It is to be found which of 12 crystals of space group P3m1 reaches a mean nearest-neighbour distance of 2.68 Å to within 0.03 Å. For this, PBE calculations in VASP are run on one candidate at a time.

The mean atomic mass of each candidate is already known and is listed below.

\begin{tabular}{lr}
\hline
candidate & mean atomic mass (u) \\
\hline
ZrW2N3 & 83.5 \\
Si3Ge2Sn & 58.0 \\
MnZn5Te6 & 95.6 \\
MgBeO2 & 16.3 \\
Cu6TeSe5 & 75.3 \\
Zn4Te2SeS & 78.5 \\
Ga5In3As4N4 & 65.5 \\
GaInN2 & 53.1 \\
AlGa3Sb3P & 79.1 \\
VGaGeC & 51.3 \\
Al3InN4 & 31.5 \\
ScAl2BSb4 & 74.6 \\
\hline
\end{tabular}

The selection is guided by a trend seen in earlier results for crystals of space group P3m1: where the mean atomic mass is higher, the mean nearest-neighbour distance is mostly larger as well.

1. A first calculation was made for GaInN2, giving 2.02 Å.
2. To bring the result up, a candidate with a higher mean atomic mass is needed. The next calculation is for MnZn5Te6, with a mean atomic mass of 95.6 u, and gives 2.69 Å.

This is the crystal that was looked for, and no further candidates are examined. In total, two runs were required.